The question is at what thickness of a film with (110) faces the minimum direct gap of BaSe (rock salt) equals 2.11 eV, give or take 0.04 eV. Each run is a PBE calculation in VASP. Only a fixed set of settings can be run here: 4.7, 9.4, 14.1 and 18.9 Å.

At 18.9 Å, the result is 1.72 eV.

We started at the end of the range, and the result came out too low. That leaves settings on one side only. Next is 14.1 Å, which gives 1.85 eV.

That was the right way, though not far enough. A run further on, at 4.7 Å, gives 2.47 eV.

The target is crossed somewhere between 4.7 Å and 14.1 Å, so we try 9.4 Å. The result is 2.10 eV.

That is within the tolerance, so the search stops here.